The question here is which of 15 crystals of the CsCl type has an elastic constant C11 of 271.79 GPa, within 20.00 GPa. The elastic constant C11 is calculated with PBEsol in GPAW, for one candidate at a time.

The mean nearest-neighbour distance of each candidate is already known from earlier calculations and is listed in the following table.

```
candidate  mean nearest-neighbour distance (Å)
ZnNi                                     2.462
TiOs                                     2.651
HfAu                                     2.913
ZnRh                                     2.581
WMo                                      2.720
TiNi                                     2.573
LiLa                                     3.307
SrCd                                     3.446
NaAg                                     3.023
AgBr                                     3.027
InPb                                     3.301
ZrZn                                     2.849
PdSi                                     2.621
LiPd                                     2.559
GaFe                                     2.487
```

Earlier results for crystals of the CsCl type show that those with a larger mean nearest-neighbour distance mostly have a lower elastic constant C11. This guides the choice among the candidates.

1. For the first candidate, LiLa, the elastic constant C11 is found to be 24.65 GPa.
2. The value is below the target, and the next candidate is therefore ZrZn, whose mean nearest-neighbour distance of 2.849 Å is smaller. Its result is 153.71 GPa.
3. Being too low, this points towards a smaller mean nearest-neighbour distance. The candidate ZnRh, with a mean nearest-neighbour distance of 2.581 Å, gives 261.38 GPa.

The value lies within the tolerance, so this is the crystal the search was meant to find.